**Search over biaxial strain in the (111) plane for a target volume per atom in Mg3ZnTe4 (P-43m)**

Calculations with WC in SIESTA were used to determine at which biaxial strain in the (111) plane the volume per atom of Mg3ZnTe4 (P-43m) comes to 33.1 Å³, within 0.1 Å³. Runs are available at 0, +1.5, +3 and +4.5 % and at no other settings, which means the setting in question can only be one of these.

The initial run is made at 0 % and gives 32.1 Å³. It is known that stretching a crystal usually gives it more volume. With the current value too low, this pointed the search toward +1.5 %, and the run there gave 32.6 Å³. A linear estimate from the last two results places the target near +3.0 %. The closest setting available is +3 %, where the value is 33.1 Å³. Since the value is within the tolerance, the search ends at this run, having used three runs in total.